Selecting from crystals that contain gallium on the basis of mean nearest-neighbour distance

Using SIESTA 5.4.2 at the WC level, we calculate the mean nearest-neighbour distance of 10 crystals that contain gallium one at a time until a value of 2.8896 Å, within 0.0300 Å, is found.

Known values of the mean atomic mass for all candidates are summarised as follows.

```
candidate,mean atomic mass (u)
YGaPt (P-62m),118
KNaGa2O4 (P-1),33
GaInSbP (Pmm2),84
ScAlGaInSe6 (R3),73
Ga2S3 (Imm2),47
AlGa7Au4 (Amm2),109
GaInO3 (P6_3/mmc),47
GaN (R-3m),42
AlGaAsP (R3m),51
LiGa3Hg3Bi (P4mm),128
```

Earlier results for crystals that contain gallium indicate that those with a higher mean atomic mass mostly also have a larger mean nearest-neighbour distance, and this trend guides the choice of candidates.

The search starts with AlGaAsP, yielding 2.4005 Å. With the value too low, a higher mean atomic mass is sought, and AlGa7Au4 (109 u) is selected. It returns 2.6363 Å. The result is below the target, so LiGa3Hg3Bi, with a higher mean atomic mass of 128 u, is calculated next and gives 2.8726 Å. LiGa3Hg3Bi meets the target with 2.8726 Å, after three runs.